To find which of 14 crystals that contain vanadium reaches a formation energy of -0.3647 eV/atom (within 0.0900 eV/atom), candidates were run one by one with r2SCAN in VASP. From earlier calculations, the mean nearest-neighbour distance of each candidate is:

```
candidate	mean nearest-neighbour distance (Å)
LiVPO5 (Pnma)	1.63
V3Pb (P6_3/mmc)	2.59
V6SiAs (Pm-3)	2.39
VRu3 (Cu3Au type)	2.67
VPt2Si3 (Pmc2_1)	2.43
V2Mo8Si3Ge3 (C2)	2.52
ZrTi2VN4 (P4/mmm)	2.07
Hf2NbVN4 (P-6m2)	2.18
VGaO4 (Cmcm)	1.75
Ta2VN3 (P-6)	2.05
Zr2HfVN4 (C2/m)	2.21
Ta4V6SiPb (P-3m1)	2.61
Ti2VW3N6 (Imm2)	2.13
TaV5N6 (P-62m)	2.06
```

For crystals that contain vanadium, earlier results link a larger mean nearest-neighbour distance to a higher formation energy in most cases. The choice of candidates follows that trend.

A first calculation for Ti2VW3N6 returns -1.1258 eV/atom. Next, V6SiAs, picked for its larger mean nearest-neighbour distance of 2.39 Å because the last value was too low. It returns -0.5232 eV/atom. A straight line through the last two results puts the target at a mean nearest-neighbour distance of about 2.46 Å. Of the remaining candidates, VPt2Si3 comes nearest (2.43 Å), and it gives -0.6302 eV/atom. The result for VPt2Si3 moved away from the target, against the rule of thumb, so mean nearest-neighbour distance is not all that counts. The search continues. Since the result falls short, V3Pb is chosen for its larger mean nearest-neighbour distance of 2.59 Å. Result: 0.1590 eV/atom. On a linear estimate, the target corresponds to a mean nearest-neighbour distance of about 2.48 Å. Running V2Mo8Si3Ge3, the closest remaining candidate at 2.52 Å, gives -0.3295 eV/atom. Target of -0.3647 eV/atom met. This crystal is the one the search was after.